Among 8 crystals of space group P-3m1 that contain aluminium, one with a maximum zone-centre phonon frequency without LO shift of 345 cm⁻¹, within 1 cm⁻¹, is sought. The maximum zone-centre phonon frequency without LO shift is calculated for one candidate after another with PBEsol in VASP. Values of the bulk modulus, obtained in earlier calculations, are given for each candidate in the following table.

| candidate | bulk modulus (GPa) |
|---|---|
| Al3AsP2 | 101.38 |
| Cs2AlCuCl6 | 16.40 |
| ScAl2GaO6 | 209.94 |
| Al3Ni2Rh | 183.96 |
| Ti2NbAl3 | 122.70 |
| Al3NiCu | 128.34 |
| SrAl2Si2 | 62.40 |
| Al3Cu2 | 111.77 |

The choice is guided by earlier results for crystals of space group P-3m1 that contain aluminium, in which those with a higher bulk modulus mostly have a higher maximum zone-centre phonon frequency without LO shift. For ScAl2GaO6, taken first, the maximum zone-centre phonon frequency without LO shift is found to be 753 cm⁻¹. Since the target has been exceeded, Cs2AlCuCl6 is chosen for its lower bulk modulus of 16.40 GPa, and it gives 346 cm⁻¹. With this result, the search is concluded. This crystal meets the target.